The aim is the biaxial strain in the (001) plane that brings the strain normal to the plane of HfSiO4 (I4_1/amd) to 2.21 % within 0.20 %. The calculations use r2SCAN in the unnamed code. Calculations are available only at -3, -1.5, +1.5 and +3 %.

A first run at +1.5 % returns −0.88 %.

It is known that a crystal that is stretched in a plane usually gets thinner across it. As the result was too low, the search moved to −3 % and obtained 2.15 %.

The target of 2.21 % is thus met within the tolerance, and the search stops here.